The task is to find, among 8 films that contain scandium, one whose ionisation energy is 5.9 eV, within 0.1 eV. I calculate candidates one by one with PBE0 in the unnamed code. Before these calculations, PBE serves to relax the crystal structures.

We already have the band gap for every candidate from earlier calculations. They are:

<table>
<tr><th>candidate</th><th>crystal structure</th><th>film</th><th>band gap (eV)</th></tr>
<tr><td>ScN(001)</td><td>rock salt</td><td>11.3 Å</td><td>1.7</td></tr>
<tr><td>ScAl2InO6(010)</td><td>P2_1/c</td><td>5.1 Å</td><td>4.5</td></tr>
<tr><td>ScAl3Ga2N6(010)</td><td>C2/m</td><td>13.4 Å</td><td>2.2</td></tr>
<tr><td>ScPO4(100)</td><td>I-4</td><td>5.7 Å</td><td>7.3</td></tr>
<tr><td>Y2ScInN4(100)</td><td>I4/mmm</td><td>7.2 Å</td><td>1.8</td></tr>
<tr><td>YSc2N3(010)</td><td>C2/m</td><td>14.8 Å</td><td>1.8</td></tr>
<tr><td>Sc2SeC(11-20)</td><td>R3m</td><td>5.7 Å</td><td>2.1</td></tr>
<tr><td>YScInN3(100)</td><td>Imm2</td><td>10.0 Å</td><td>1.5</td></tr>
</table>

I let earlier results for films that contain scandium guide the choice. In those, the ionisation energy is mostly higher where the band gap is larger. The first candidate is Y2ScInN4(100), with an ionisation energy of 4.3 eV. The result falls short, so a crystal with a larger band gap comes next. For ScAl3Ga2N6(010) (2.2 eV) I get 5.9 eV. This meets the target 5.9 eV within the tolerance, and the search ends with this crystal.